## The share of N replaced by C that gives TaWN2 (Pmm2) a chosen density

The search varies the share of N replaced by C until the density of TaWN2 (Pmm2) matches 15.155 g/cm³ within 0.050 g/cm³, using PET-MAD-S 1.6 in UPET 0.3.1. Only the settings 0, 25, 50, 75 and 100 % are available for this search.

The first run, at 75 %, gives 14.918 g/cm³.

That falls short of the target. To learn which way to go, a second run at 25 % follows and returns 15.382 g/cm³.

A linear estimate from the last two runs puts the target near 49 %. The run at 50 %, the closest setting available, gives 15.151 g/cm³.

This lies within the tolerance, so the search stops here.